Identifying a crystal with a prescribed density among crystals of space group R-3m

The goal was to identify which of 8 crystals of space group R-3m has a density of 6.0 g/cm³ to within 0.2 g/cm³. For this purpose, the density was calculated with LDA in VASP, one candidate after another.

Each candidate's mean atomic mass was known beforehand and is given in the table below.

| candidate | mean atomic mass (u) |
|---|---|
| Sn4Te3Se | 117.1 |
| Hf3V2CN4 | 70.5 |
| Ti3V2CN4 | 31.4 |
| NiRu | 79.9 |
| SiB4 | 14.3 |
| GaN | 41.9 |
| SrHfN2 | 73.5 |
| Zr3V2CN4 | 44.4 |

Earlier results for crystals of space group R-3m show that those with a higher mean atomic mass mostly also have a higher density, and this trend guided the choice among the candidates.

The initial calculation, for Sn4Te3Se, gives 6.7 g/cm³. As the value lies above the target, the search continued with NiRu, which has a lower mean atomic mass of 79.9 u and gives 11.3 g/cm³. The value for NiRu departs further from the target, against the expected trend, so the mean atomic mass evidently does not determine the outcome on its own. We nevertheless continued the search. As the value lies above the target, the search continued with SiB4, which has a lower mean atomic mass of 14.3 u and gives 2.7 g/cm³. Going by a linear estimate through the last two results, the target lies at a mean atomic mass near 39.5 u. Among the remaining crystals, GaN is closest with 41.9 u, and it gives 6.0 g/cm³. This crystal is therefore the one sought, and the search ended after four runs.